## Which biaxial strain in the (001) plane gives HfTiO4 (I-4m2) the wanted mean nearest-neighbour distance

The mean nearest-neighbour distance of HfTiO4 (I-4m2) is to be brought to 1.9999 Å (tolerance 0.0009 Å) by varying the biaxial strain in the (001) plane. Each run uses MACE-MPA-0 in MACE. Available settings for the runs: -2.4, -1.6, -0.8 and 0 %. No other values can be run.

Starting at 0 %, the result is 2.0033 Å. The value is too high. Stretching a crystal usually moves its atoms apart, so the search moves to -0.8 %, which gives 1.9995 Å.

That meets the target 1.9999 Å within tolerance. Search stopped after two runs. The interpolated setting for exactly 1.9999 Å is about -0.716 %.